## Searching crystals that contain copper for a given density

Among 16 crystals that contain copper, we look for one with a density of 12.885 g/cm³, to within 0.300 g/cm³. Each candidate is calculated in turn, with MACE-MPA-0 in MACE.

Each candidate's mean atomic mass is known in advance, and the table lists it.

```
candidate           mean atomic mass (u)
MnCu2SnS4 (I-42m)                     54
In3Cu3Sb2 (Pmm2)                      97
Zn2GaCuSe4 (R3m)                      72
SrCuSeO (Cmcm)                        62
ZnCuPb2O4 (P4/mmm)                    76
Al2Cu (Cmcm)                          39
Cu8SbAs3 (Amm2)                       71
Cu3Ir (Pmm2)                          96
FeCuPt2 (P4/mmm)                     127
Mg2Cu3O5 (I-4m2)                      32
Al2CuO4 (spinel)                      26
FeCuSe2 (P3m1)                        69
AlGaCu2S4 (I-4)                       44
CdCu2SiSe4 (I-4)                      73
AlGa3Cu4O8 (P-3m1)                    39
TaAlCuPt (F-43m)                     117
```

For crystals that contain copper, earlier results suggest a simple rule: a higher mean atomic mass mostly means a higher density. We follow it here.

Starting with ZnCuPb2O4, we get 7.739 g/cm³. Since the result is below the target, we pick TaAlCuPt, with a higher mean atomic mass of 117 u. Result: 12.928 g/cm³. That is within the tolerance, so the search is over.